# Selecting from crystals of space group R3m that contain germanium by minimum direct gap

Task: among 13 crystals of space group R3m that contain germanium, find one whose minimum direct gap is 1.256 eV, within 0.090 eV. Candidates are computed one after another. We use PBEsol in the unnamed plane-wave code. The volume per atom of every candidate is known from earlier calculations. It is shown below.

| candidate | volume per atom (Å³) |
|---|---|
| Si3GeO8 | 17.98 |
| HfGeN2 | 13.04 |
| GeSnTe2 | 28.56 |
| Si7Ge | 20.34 |
| Si8GeSnC10 | 11.01 |
| Si9Ge5 | 20.93 |
| CsGeBr3 | 33.04 |
| CsGeI3 | 41.45 |
| GeSnTeSe | 26.36 |
| Si3Ge5 | 21.68 |
| Ti2Pt2SiGe | 16.94 |
| GeTe | 26.19 |
| Si2GeN4 | 8.82 |

Among crystals of space group R3m that contain germanium, a larger volume per atom mostly goes with a smaller minimum direct gap. Earlier results show this. We use it to pick the next candidate.

First candidate: Si3GeO8, with a minimum direct gap of 4.744 eV. The result lies above the target. So we move to a larger volume per atom. CsGeI3, with 41.45 Å³, gives 0.748 eV. The value falls short of the target. We pick a smaller volume per atom. CsGeBr3 has 33.04 Å³ and yields 0.466 eV. CsGeBr3 breaks the rule of thumb. Its result moved away from the target. The volume per atom does not settle the matter alone. We keep searching. With the value below the target, GeSnTeSe is chosen for its smaller volume per atom of 26.36 Å³. Its result is 0.241 eV. This result of GeSnTeSe runs against the guide. So the volume per atom is not the only thing that counts. We go on with the search. Since the result was too low, I moved to a crystal with a smaller volume per atom, Si7Ge (20.34 Å³), and got 1.256 eV. This crystal fits. The search is complete after five runs.